The question is which of 10 crystals that contain nitrogen has a volume per atom of 14.47 Å³, within 0.30 Å³. We calculate the volume per atom with PET-OMat-S+D3(BJ) in UPET, one candidate at a time. Below is the mean atomic mass of each candidate, which is available before any of the new calculations.

| candidate | structure | mean atomic mass (u) |
|---|---|---|
| Si5CN8 | I-4 | 18.89 |
| ZnCdBrN | R3m | 67.93 |
| Zr3Si3N8 | R-3m | 33.57 |
| MoN2 | P6_3/mmc | 41.32 |
| AlGa5In2N8 | Cm | 44.83 |
| Si2CN4 | Aea2 | 17.74 |
| YSc2Ga3N6 | C2 | 39.34 |
| Y2Sc3N5 | I4/mmm | 38.27 |
| Zr3HfSi2N8 | Pm | 44.31 |
| In8P3N5 | P3m1 | 67.59 |

A useful guide comes from earlier results for crystals that contain nitrogen: where the mean atomic mass is higher, the volume per atom is mostly larger as well.

Our first calculation was for MoN2. Its volume per atom is 9.40 Å³.

The target lies higher, so we went to a crystal with a higher mean atomic mass: ZnCdBrN, at 67.93 u, which gives 16.62 Å³.

The result is above the target, which points to a crystal with a lower mean atomic mass. Next is In8P3N5 (67.59 u), giving 19.03 Å³.

The result for In8P3N5 moved away from the target, against the rule of thumb, so the mean atomic mass is not all that counts. Since the value is too high, we picked Zr3HfSi2N8, which has a lower mean atomic mass of 44.31 u. The result is 14.26 Å³.

With this value inside the tolerance, the search is complete and this crystal is the answer.